We look for a crystal with an elastic constant C11 of 109.39 GPa, give or take 10.00 GPa, among 15 crystals that contain hydrogen. The calculations use PBE in Quantum ESPRESSO and are done for one candidate at a time. From earlier calculations we already know the mean nearest-neighbour distance of every candidate. These values are collected in the following table.

```
candidate         structure  mean nearest-neighbour distance (Å)
CsRbH2               P4/mmm                                 3.13
NiH               rock salt                                 1.86
NaH               rock salt                                 2.42
NaHF2                  R-3m                                 1.45
InH2F                P4/mmm                                 1.97
AgHF2                  R-3m                                 1.49
RbLiH2               P4/mmm                                 2.70
LiHF2                  R-3m                                 1.37
LaH2               fluorite                                 2.45
MgTlH3     cubic perovskite                                 2.19
RbH               rock salt                                 3.02
KMgH3      cubic perovskite                                 2.17
VH2                fluorite                                 1.82
RbKH2                P4/mmm                                 2.94
ScH2F                P4/mmm                                 1.97
```

Earlier calculations on crystals that contain hydrogen show that the elastic constant C11 mostly decreases as the mean nearest-neighbour distance increases. This rule, which we apply only to crystals that contain hydrogen, guides the choice.

A calculation for NiH comes first and yields 272.64 GPa. Too high. We therefore choose RbH, whose mean nearest-neighbour distance is larger (3.02 Å), and find 24.13 GPa. From a straight line through the last two results we estimate a mean nearest-neighbour distance of 2.62 Å. The nearest candidate left is RbLiH2, with 2.70 Å, giving 30.55 GPa. We are below the target, so we move to MgTlH3, with a smaller mean nearest-neighbour distance of 2.19 Å. Its result is 66.70 GPa. The value falls short, which points to a crystal with a smaller mean nearest-neighbour distance. For ScH2F (mean nearest-neighbour distance 1.97 Å) the calculation yields 113.68 GPa. We have found the crystal we were looking for, which ends the search.